## Which of the crystals of space group Cc reaches a given minimum direct gap

The question here is which of 14 crystals of space group Cc reaches a minimum direct gap of 0.38 eV, within 0.07 eV. Candidates are calculated one after the other with PBE, using VASP 6.6.1. Earlier calculations give the volume per atom for every candidate, as shown in the following table.

```
candidate  volume per atom (Å³)
Au2SnS3                  33.042
Na3WN3                   15.724
AlAgTeSe                 28.236
GaCuSeS                  20.862
HfSi2N4                  10.861
SiGeSnS6                 25.751
In2Se3                   31.222
Al3SbP2                  23.561
Mg2VInO6                 12.340
BiSbTe3                  35.723
AlGa2N3                  11.382
NbBiO5                   13.365
TiWO5                    11.791
BaSbCl                   38.238
```

Within crystals of space group Cc, previous results show an opposite trend between the two properties: as the volume per atom increases, the minimum direct gap mostly decreases. The next candidate is chosen with this in mind.

1. AlAgTeSe is calculated first, with a result of 1.01 eV.
2. The last result is too high, so a crystal with a larger volume per atom is next: BaSbCl, whose volume per atom is 38.238 Å³. It gives 0.39 eV.

The search stops here, since this crystal is the one that was looked for.